## How the uniaxial stress of Si2GeO6 (C2) responds to strain along [100] under uniaxial stress

The aim is to find the strain along [100] under uniaxial stress at which the uniaxial stress of Si2GeO6 (C2) reaches -1.4 GPa, within 0.1 GPa. Calculations with rigid-ion Morse in LAMMPS 22 Jul 2025 answer this. Only the settings -2.4, -1.2, +1.2 and +2.4 % were available for the runs.

Run one is at +1.2 %, with a result of 0.7 GPa.

The result so far is too high. It is known that more stretching needs more tensile stress. The next run therefore uses -2.4 %. It gives -1.4 GPa. This is close enough to the target value of -1.4 GPa. The search therefore ends.